**Selecting among crystals of space group P-3m1 by their minimum direct gap**

Which of 10 crystals of space group P-3m1 has a minimum direct gap of 2.01 eV, within 0.04 eV? The minimum direct gap was calculated for one candidate at a time with LAK in VASP. All calculations start from structures relaxed with rev-vdW-DF2.

The table below lists the mean atomic mass of each candidate, which is already known.

| candidate | mean atomic mass (u) |
|---|---|
| Sc2Ge2Te5 | 97.0 |
| In2GeBi2Se7 | 106.1 |
| WMoTe4 | 131.7 |
| In2GeBi2S7 | 78.7 |
| HfPtSe4 | 114.9 |
| Pb2Sb2O5 | 82.0 |
| Sc2Ge2S5 | 43.9 |
| Sc2Ge2Se5 | 70.0 |
| Si3H | 21.3 |
| Sc4GeTe7 | 95.5 |

In earlier results for crystals of space group P-3m1, crystals with a higher mean atomic mass have mostly shown a smaller minimum direct gap. This observation is used to choose among the candidates. Starting with Sc2Ge2Te5, the result is 0.58 eV. As the result falls short of the target, the search moves to a lower mean atomic mass. The next candidate, Si3H (21.3 u), yields 2.03 eV. Si3H meets the target with 2.03 eV.